**Searching among sheets that contain phosphorus for a chosen effective electron mass**

The task is to find, among 9 sheets that contain phosphorus, a crystal with an effective electron mass of 0.18 mₑ, within 0.02 mₑ. We calculate the effective electron mass for one candidate after another, with PBE+D3(BJ) in GPAW 26.7.0. Before starting, it helps to recall the band gap of the candidates, known from earlier calculations:

| candidate | form | band gap (eV) |
|---|---|---|
| SbPO4 | single layer | 4.386 |
| Zn2PI | 4 layers | 0.944 |
| ZrPI | 2 layers | 0.545 |
| GeP | single layer | 1.665 |
| Si2AsP | 2 layers | 1.091 |
| AgSbP2Se6 | 2 layers | 1.097 |
| ZnPS3 | single layer | 2.245 |
| Ta2BiPS4O4 | single layer | 2.333 |
| AuAsP2Se7 | single layer | 0.667 |

The choice is guided by what earlier results show for sheets that contain phosphorus. Within this group, a larger band gap mostly comes with a larger effective electron mass.

1. The calculation for ZnPS3 comes first and gives 0.26 mₑ.
2. Since the value is too high, the next candidate should have a smaller band gap. We take GeP, with 1.665 eV, which gives 0.26 mₑ.
3. That lies above the target, so we look for a smaller band gap. The choice is AgSbP2Se6, whose band gap is 1.097 eV, and the result is 0.16 mₑ.

Since this falls within the tolerance, this crystal is the answer, found after three runs.